Using PBE in GPAW 26.7.0, I searched 9 crystals that contain sulfur for an effective hole mass of 0.218 mₑ, within 0.020 mₑ, one calculation at a time. Before these calculations, I had relaxed the crystal structures with r2SCAN+D3(BJ). I started from earlier calculations, which provide the minimum direct gap of every candidate, as listed below.

```
candidate   structure  minimum direct gap (eV)
SiSnSe3S         P3m1                    1.140
HfS2           P6_3mc                    1.854
SnSeS            P3m1                    1.077
ZrPtSe2S2          Pm                    0.708
HfS2        CdI2 type                    1.863
HfSeS            P3m1                    1.572
WS2               R3m                    1.845
Zr2Sn2SeS7       P3m1                    0.901
In4TeSe2S          Cm                    0.464
```

Among crystals that contain sulfur, earlier results suggest that a larger minimum direct gap mostly goes with a larger effective hole mass. That gave me a way to choose.

1. I started with WS2, which gives 0.668 mₑ.
2. The result is above the target, so I picked Zr2Sn2SeS7, whose minimum direct gap is smaller at 0.901 eV. It gives 0.276 mₑ.
3. The linear estimate from the last two results is a minimum direct gap of about 0.761 eV. ZrPtSe2S2, with 0.708 eV, is nearest among those left and gives 0.702 mₑ.
4. With ZrPtSe2S2, the value went the wrong way despite the rule of thumb. Clearly the minimum direct gap is not the whole story, and the search continues. Since the value is too high, I chose In4TeSe2S, with a minimum direct gap of 0.464 eV, which is smaller. The result is 0.205 mₑ.

With this, the search is over: this crystal is the one I was after.